The question was at which biaxial strain in the (0001) plane the band gap of Al2SbAs (P3m1) would come to 0.21 eV, with a tolerance of 0.01 eV. Calculations with PBEsol in VASP 6.6.1 were used to answer it. Only the settings -2, -1, 0 and +1 % were accessible to the calculations.

At −2 %, the first calculation gave 0.38 eV.

The opening run sat at one end of the range of settings, and its result was too high. That left settings on one side only, and the run at −1 % that followed gave 0.33 eV.

Drawing a straight line through the last two results gave about +1.4 % for the target. The run at +1 %, the nearest possible setting, gave 0.21 eV.

With this result inside the tolerance, the search was complete after three runs.